## Which share of Sc replaced by Al brings ScN (rock salt) to the target volume per atom?

At which share of Sc replaced by Al does the volume per atom of ScN (rock salt) come to 8.3 Å³, within 0.1 Å³? We answer this with PBEsol calculations in Quantum ESPRESSO. Calculations are only available at the following settings: 0, 25, 50, 75 and 100 %.

Our first run is at 25 % and gives 10.6 Å³. The value is too high. With a single run we cannot yet tell the direction, so the next run is at 50 %, which gives 9.9 Å³. We are getting closer but have not reached the target yet, so we continue to 75 %, which gives 9.2 Å³. The direction was right, the distance too short. A run further along at 100 % gives 8.3 Å³. That falls within the tolerance, which finishes the search after four runs.